This part looks for the thickness of a film with (110) faces that gives TaVC2 (P4/mmm) a work function of 3.95 eV, within 0.01 eV. All runs use PBEsol in VASP 6.6.1. The settings we can compute are limited to 4.3, 6.5, 8.6 and 10.8 Å.

We start at 6.5 Å, which gives 3.83 eV. We are below the target but do not yet know which way to go, so we also run at 4.3 Å. That gives 3.67 eV. The direction was wrong. A run on the other side at 8.6 Å gives 3.88 eV. The direction was right, the distance too short. A run further along at 10.8 Å gives 3.95 eV. With that, the result is within the tolerance and the search is done.